Using r2SCAN+D3(BJ) in the unnamed plane-wave code, we calculate the minimum direct gap of 10 crystals of space group C2/m one by one until one comes within 0.1 eV of 4.6 eV. From previous calculations, we already know the formation energy of every candidate. They are listed below.

| candidate | formation energy (eV/atom) |
|---|---|
| ZrSn2Se2S4 | -0.8894 |
| Lu3InN4 | -1.6009 |
| Sn2SeS3 | -0.5540 |
| Sc2O3 | -3.8330 |
| PaBr3O | -2.4503 |
| YIn4N5 | -0.4187 |
| HfSn2Se2S4 | -0.8913 |
| TiSn2Se2S4 | -0.7978 |
| YAl4N5 | -1.4418 |
| Si3CO8 | -1.9566 |

To choose among the candidates, we lean on earlier results for crystals of space group C2/m. In those, a higher formation energy mostly came with a smaller minimum direct gap. The first candidate, Si3CO8, gives 3.7 eV. That is too low, so we pick a crystal with a lower formation energy next: PaBr3O, whose formation energy is -2.4503 eV/atom. It gives 2.1 eV. The result for PaBr3O went the wrong way, so the formation energy alone does not decide it. We continue with the search. To bring the value up, we choose a crystal with a lower formation energy, namely Sc2O3 (-3.8330 eV/atom). The result is 4.5 eV. So this crystal matches within the tolerance, and the search stops here.